Which number of layers gives MoSe2 (P6_3/mmc) the ionisation energy we want

This search looks for the number of layers that gives MoSe2 (P6_3/mmc) an ionisation energy of 5.046 eV, within 0.020 eV. All runs use PBE+D3(BJ) in VASP. Runs can only be done at the following settings: 1, 2, 3 and 4 layers.

The first run, at 3 layers, gives 4.960 eV. The value is too low, but one run does not show the direction. We try 4 layers next and get 4.931 eV. Wrong direction. We go to the other side instead, at 2 layers, and get 5.041 eV. That lands within the tolerance, so we are done after three runs.